# Search over shear strain ε_xy for a target energy above the undeformed crystal in ScAl3 (Cu3Au type)

The search described below seeks the shear strain ε_xy at which ScAl3 (Cu3Au type) has an energy above the undeformed crystal of 4.4 meV/atom, within 0.3 meV/atom, with every run done with LDA in the unnamed plane-wave code. Runs are available at +0.33, +0.67, +1, +1.33, +1.67 and +2 % and at no other settings, which means the setting in question can only be one of these.

Starting at +2 %, the calculation gives 6.6 meV/atom.

It is known that the energy rises as the crystal is deformed further. With the current value too high, this pointed the search toward +1.67 %, and the run there gave 4.6 meV/atom.

This satisfies the tolerance, and the search is complete.